The aim is to identify which of 13 crystals that contain cadmium has an effective electron mass of 0.196 mₑ, within 0.010 mₑ. The effective electron mass is calculated for one candidate at a time with MS2 in VASP. Values of band gap from earlier calculations are given for all candidates in the following table.

```
candidate	structure	band gap (eV)
CdPbSe2	P-4m2	0.962
Mg2CdHgSeS3	Amm2	1.491
CdZnS2	P-4m2	1.786
Cd4TeSeS2	Cm	0.785
CdPbS2	P-4m2	1.355
Mg3CdTe2Se2	Pmmm	0.413
Ca2Cd2SbAsI2	Fmm2	1.395
CdHgS2	P-4m2	0.518
Mg2CdN2	P-3m1	0.542
Rb2CdCl4	I4/mmm	3.690
Cd4Te2SeS	P3m1	0.464
CdF2	fluorite	3.293
Mg3CdSeS3	Amm2	2.441
```

For crystals that contain cadmium, earlier results indicate that the effective electron mass is mostly larger where the band gap is larger. The candidates are chosen on this basis.

Starting with Mg3CdSeS3, a value of 0.233 mₑ was obtained. To bring the value down, the search moved to a smaller band gap: Mg2CdHgSeS3, with 1.491 eV, gave 0.191 mₑ. The result lies within the tolerance, and the crystal is taken as the one that was looked for.